To find which of 13 crystals that contain niobium has a maximum zone-centre phonon frequency without LO shift of 514.75 cm⁻¹ within 20.00 cm⁻¹, candidates are calculated singly with PBEsol in the unnamed code. The following values of mean nearest-neighbour distance come from earlier calculations on the candidates.

| candidate | mean nearest-neighbour distance (Å) |
|---|---|
| Nb2RuMo (P4/mmm) | 2.738 |
| Nb2W2CN (P4mm) | 2.153 |
| NbCo6Mo (P-6m2) | 2.454 |
| Sr2Nb2O7 (C2/m) | 1.961 |
| NbMoGe4 (P4/mmm) | 2.705 |
| NbSi3N4 (Pm-3m) | 2.140 |
| NbVC2 (P4/mmm) | 2.148 |
| TaNb2C3 (R32) | 2.253 |
| Ti3NbSi3Ge (Pm) | 2.577 |
| HfTi2NbN4 (C2/m) | 2.117 |
| TiNbCu (P4/nmm) | 2.658 |
| Hf2TiNbSi4 (Pmmm) | 2.618 |
| Nb2O5 (Pmmn) | 1.860 |

Among crystals that contain niobium, a larger mean nearest-neighbour distance has mostly gone with a lower maximum zone-centre phonon frequency without LO shift in earlier results. The search uses this to pick the next candidate.

The first candidate is NbMoGe4, with a maximum zone-centre phonon frequency without LO shift of 251.52 cm⁻¹. This is too low, so a crystal with a smaller mean nearest-neighbour distance is next: NbCo6Mo, at 2.454 Å. It gives 308.71 cm⁻¹. Since the value is below the target, Nb2W2CN is chosen for its smaller mean nearest-neighbour distance of 2.153 Å. Its result is 650.52 cm⁻¹. A linear estimate from the last two results gives a mean nearest-neighbour distance of about 2.273 Å. Of the remaining candidates, TaNb2C3 (2.253 Å) is closest. It yields 524.42 cm⁻¹. TaNb2C3 meets the target with 524.42 cm⁻¹, after four runs.